Using the unnamed code with PBEsol, the electronic permittivity was computed candidate by candidate to find which of 8 crystals of space group Cc comes to 5.1 within 0.1.

For reference, the table below lists the minimum direct gap of all candidates, taken from earlier calculations.

\begin{tabular}{lr}
\hline
candidate & minimum direct gap (eV) \\
\hline
Ga2TeSeS & 1.835 \\
Al2TeSeS & 2.496 \\
TiGeN2O & 2.716 \\
Ca2MgS3 & 3.487 \\
Ca2MgTe3 & 2.769 \\
Ga2S3 & 1.759 \\
Al2S3 & 2.842 \\
Ca2MgSe3 & 2.929 \\
\hline
\end{tabular}

Among crystals of space group Cc, a larger minimum direct gap has mostly gone with a lower electronic permittivity in earlier results, and the choice of candidates follows this trend.

For Ga2S3, the first candidate, the result is 6.3. Too high. A crystal with a larger minimum direct gap is chosen, Al2TeSeS (2.496 eV), and gives 6.2. As the value is above the target, Al2S3 is chosen next for its larger minimum direct gap of 2.842 eV, and it gives 5.1. This matches 5.1 within the tolerance, and the search ends with this crystal.